This entry searches 11 films that contain silicon for one with a density of states near the Fermi level of 0.377 states/eV per atom, within 0.020 states/eV per atom. Each candidate is calculated in turn with LDA in the unnamed code. Earlier calculations already give the mean nearest-neighbour distance for every candidate, as listed here.

| candidate | crystal structure | film | mean nearest-neighbour distance (Å) |
|---|---|---|---|
| NiSiAs(110) | half-Heusler | 5.9 Å | 2.3254 |
| Ni4PdSi2Ge(100) | – | 9 Å, Pd at the surface | 2.2773 |
| Pt2SiGe(110) | Pmc2_1 | 9.3 Å | 2.4217 |
| PdPtSi2(010) | Pmc2_1 | 5.9 Å | 2.3485 |
| FeSi(110) | CsCl type | 13.5 Å | 2.3087 |
| ThPd2Si2(100) | I4/mmm | 8.4 Å | 2.5164 |
| Si2Pb3C(100) | I-4m2 | 4.1 Å | 2.3992 |
| TaSiGe(0001) | – | 9 Å, Si at the surface | 2.5305 |
| Si2Ge3C(100) | Imm2 | 5.5 Å | 2.0443 |
| LaNiSi(110) | I4_1md | 7.3 Å | 2.4470 |
| YIr2Si2(100) | I4/mmm | 12.0 Å | 2.4785 |

In earlier results for films that contain silicon, the ones with a larger mean nearest-neighbour distance mostly had a higher density of states near the Fermi level as well. This serves as a guide for the search.

A first calculation for Ni4PdSi2Ge(100) yields a density of states near the Fermi level of 0.489 states/eV per atom. Since the result is above the target, a crystal with a smaller mean nearest-neighbour distance comes next. Si2Ge3C(100), at 2.0443 Å, gives 0.390 states/eV per atom. This is the crystal that was being looked for, so the search ends here.